# Matching a set density of states near the Fermi level within a group of crystals that contain iridium

A density of states near the Fermi level of 0.572 states/eV per atom, within 0.040 states/eV per atom, is sought among 12 crystals that contain iridium. Candidates are calculated one after another with LDA in FLEUR MaX-R8.1. Before the calculations, all structures were relaxed with r2SCAN. The table below gives the known mean atomic mass of every candidate.

| candidate | mean atomic mass (u) |
|---|---|
| NiIrGe (P4/nmm) | 107.85 |
| NiIrSiGe (Pmc2_1) | 87.91 |
| NiPtIr2 (Pmmm) | 159.55 |
| Al4Ni2CuIr (Pmm2) | 60.13 |
| Ni2Ir7 (P-31m) | 162.55 |
| IrO2 (rutile) | 74.74 |
| IrSi2 (fluorite) | 82.80 |
| MnCoIrGe (F-43m) | 94.68 |
| Al3Ir2 (P-3m1) | 93.08 |
| Ni3IrSi3Ge (Pm) | 65.65 |
| Cu3Ir (Cmmm) | 95.71 |
| AlInIr6 (P4/mmm) | 161.89 |

For crystals that contain iridium, earlier results link a higher mean atomic mass with a higher density of states near the Fermi level in most cases. The choice of the next candidate followed this rule.

First, Al4Ni2CuIr is tried. It gives a density of states near the Fermi level of 0.289 states/eV per atom.

The result is too low. The next crystal, NiIrSiGe, has a higher mean atomic mass of 87.91 u. It yields 0.330 states/eV per atom.

This lies below the target. A higher mean atomic mass is needed. NiIrGe has 107.85 u and gives 0.906 states/eV per atom.

A linear estimate from the last two results gives a mean atomic mass of about 96.29 u. The closest remaining crystal is Cu3Ir, at 95.71 u. Its result is 0.557 states/eV per atom.

This crystal is the one sought. The search needed four runs in total.